For ZrO (P-62m), the pressure was sought at which the mean nearest-neighbour distance equalled 2.1431 Å to within 0.0020 Å. All runs used r2SCAN in GPAW 26.7.0. Runs were possible only at 0, 5, 10, 15 and 20 GPa.

A first calculation at 0 GPa returned 2.1797 Å.

Because pressure usually brings the atoms closer together, and because the value so far was too high, the search continued with 10 GPa. This run gave 2.1545 Å.

A linear estimate from the last two results put the target at about 14.5 GPa. The run was made at 15 GPa, the closest setting, and gave 2.1433 Å.

This was within the tolerance, and the search ended after three runs.

A complete log of the runs, in order of execution, follows.

```
pressure (GPa)  mean nearest-neighbour distance (Å)
0                                            2.1797
10                                           2.1545
15                                           2.1433
```